Here's a search for the biaxial strain in the (001) plane at which Ti2Ag (I4/mmm) has a Fermi velocity of 3.664 ×10⁵ m/s (tolerance 0.020 ×10⁵ m/s). All runs are r2SCAN, done in VASP 6.6.1. Only -1, 0, +1 and +2 % are available as settings for the runs, so intermediate values can't be checked directly.

The first run, at 0 %, gives 3.850 ×10⁵ m/s.

The value is above the target, but a single run doesn't show the direction. A second run at -1 % gives 3.658 ×10⁵ m/s. That sits within the tolerance of the target, so no further runs are needed. Total: two runs.